Here we search among 12 films with (110) faces for one with an electron affinity of 3.48 eV, within 0.10 eV. Each candidate is calculated in turn with PBE in GPAW. For each candidate, the mean nearest-neighbour distance is available from previous calculations and is listed below.

```
candidate           crystal structure                     film  mean nearest-neighbour distance (Å)
ZnSe(110)                           –  12 Å, Se at the surface                                 2.44
LiCl(110)                   rock salt                    3.6 Å                                 2.31
ZnTe(110)                 zinc blende                    8.7 Å                                 2.62
Sr3Ca6BiSb2P3(110)                  –   9 Å, Sb at the surface                                 2.92
Na2S(110)                antifluorite                   11.6 Å                                 2.79
MgSiAs2(110)                    I-42d                    4.2 Å                                 2.36
RbKAu2(110)                   Heusler                    8.7 Å                                 3.50
GaCuTe2(110)                    I-42d                    4.3 Å                                 2.56
SiS2(110)                       I-42d                    6.0 Å                                 2.06
AlBAs2(110)                      C2/m                    3.5 Å                                 2.02
CsRbClF(110)                     P4mm                    6.3 Å                                 2.82
TiPtSi(110)              half-Heusler                    8.3 Å                                 2.48
```

Among films with (110) faces, a larger mean nearest-neighbour distance has mostly gone together with a smaller electron affinity in earlier results. This helps us decide which candidate to try.

1. We start with RbKAu2(110), which gives 2.90 eV.
2. Too low, so we move to a smaller mean nearest-neighbour distance and try Sr3Ca6BiSb2P3(110) (2.92 Å). Its result is 3.22 eV.
3. From the last two results, a straight line reaches the target at a mean nearest-neighbour distance of about 2.45 Å. We take ZnSe(110) (2.44 Å), the nearest remaining candidate, and get 4.04 eV.
4. A straight line through the last two results puts the target at a mean nearest-neighbour distance of about 2.77 Å. Of the candidates left, Na2S(110) comes nearest (2.79 Å), and it gives 2.37 eV.
5. Going by a linear estimate through the last two results, the target lies at a mean nearest-neighbour distance near 2.56 Å. Among the remaining crystals, GaCuTe2(110) is closest with 2.56 Å, and it gives 3.79 eV.
6. The straight line through the last two results meets the target at a mean nearest-neighbour distance of about 2.61 Å, so ZnTe(110), with 2.62 Å, comes next. It gives 3.47 eV.

This is the crystal we were looking for, and the search ends here.